Among 11 crystals of two elements, we look for one whose band gap is 1.72 eV, to within 0.20 eV. Each candidate is calculated separately with r2SCAN+D4, using VASP 6.6.1. The following table shows the mean atomic mass for all candidates, taken as known.

| candidate | structure | mean atomic mass (u) |
|---|---|---|
| SiC | rock salt | 20.0 |
| GaP | zinc blende | 50.3 |
| P2O3 | Fd-3m | 22.0 |
| BeCl2 | Ibam | 26.6 |
| GaTe | rock salt | 98.7 |
| BAs | zinc blende | 42.9 |
| BSb | zinc blende | 66.3 |
| AgTe3 | Im-3m | 122.7 |
| BP | zinc blende | 20.9 |
| CdTe | rock salt | 120.0 |
| InP | wurtzite | 72.9 |

Earlier results for crystals of two elements show that those with a higher mean atomic mass mostly have a smaller band gap. We use this to guide the choice of candidates.

1. The first candidate is AgTe3, and its band gap comes out as 0.00 eV.
2. The result is below the target. We therefore choose a candidate with a lower mean atomic mass, namely InP at 72.9 u, and obtain 1.17 eV.
3. From a linear estimate based on the last two runs, the target should lie at a mean atomic mass near 49.5 u. The closest candidate left is GaP, with 50.3 u. Its result is 1.84 eV.

Since this falls within the tolerance, this crystal is the answer, found after three runs.